### Biaxial strain in the (11-20) plane and the mean nearest-neighbour distance of W4MoAs4C (P3m1)

Goal: find the biaxial strain in the (11-20) plane at which the mean nearest-neighbour distance of W4MoAs4C (P3m1) reaches 2.454 Å, within 0.003 Å. Calculations with r2SCAN in VASP are used to answer this. Of all possible settings, only -2.25, -1.5, -0.75 and 0 % can be used in a run.

A first run is made at 0 % and gives 2.462 Å.

Current result is too high, and stretching a crystal usually moves its atoms apart. That points to -0.75 %, which comes out at 2.448 Å. Between the neighbouring settings -0.75 % and 0 % the result passes 2.454 Å, but neither run lands within tolerance. Best available is -0.75 % (2.448 Å). Interpolating linearly gives about -0.43 %.